Target: a surface energy of 0.754 J/m², within 0.060 J/m². Candidates: 11 films with (001) faces. Method: PBE in GPAW 26.7.0, one calculation at a time. The table lists the mean nearest-neighbour distance of each candidate. The values come from earlier calculations.

```json
[
  {"candidate": "ZnWO4(001)", "crystal structure": "P2/c", "film": "10.0 Å", "mean nearest-neighbour distance (Å)": 1.829},
  {"candidate": "InAs(001)", "crystal structure": "Pa-3", "film": "11.3 Å", "mean nearest-neighbour distance (Å)": 2.628},
  {"candidate": "PtBiTe(001)", "crystal structure": "P2_13", "film": "6.8 Å", "mean nearest-neighbour distance (Å)": 2.709},
  {"candidate": "Si2SnO6(001)", "crystal structure": "C2/c", "film": "10.2 Å", "mean nearest-neighbour distance (Å)": 1.702},
  {"candidate": "TiGe2(001)", "crystal structure": "Fddd", "film": "6.6 Å", "mean nearest-neighbour distance (Å)": 2.652},
  {"candidate": "Te(001)", "crystal structure": "Pm-3m", "film": "16.0 Å", "mean nearest-neighbour distance (Å)": 3.126},
  {"candidate": "SrSi(001)", "crystal structure": "Cmcm", "film": "8.1 Å", "mean nearest-neighbour distance (Å)": 2.829},
  {"candidate": "BaI2(001)", "crystal structure": "Pnma", "film": "5.4 Å", "mean nearest-neighbour distance (Å)": 3.485},
  {"candidate": "KMnS2(001)", "crystal structure": "C2/c", "film": "4.9 Å", "mean nearest-neighbour distance (Å)": 2.438},
  {"candidate": "Pt(001)", "crystal structure": "fcc", "film": "6.0 Å", "mean nearest-neighbour distance (Å)": 2.759},
  {"candidate": "PtGe(001)", "crystal structure": "Pnma", "film": "6.2 Å", "mean nearest-neighbour distance (Å)": 2.532}
]
```

For films with (001) faces, a larger mean nearest-neighbour distance mostly goes with a lower surface energy. We use this to pick the next candidate. First candidate: Te(001), giving 0.157 J/m². The result is below the target. So the next pick is InAs(001), with a smaller mean nearest-neighbour distance of 2.628 Å. It gives 0.344 J/m². The last result is too low. So a crystal with a smaller mean nearest-neighbour distance is next: KMnS2(001), with 2.438 Å. It gives 0.505 J/m². Too low. Next comes a crystal with a smaller mean nearest-neighbour distance, ZnWO4(001) (1.829 Å). Result: 0.761 J/m². The tolerance is met, so this is the crystal we wanted.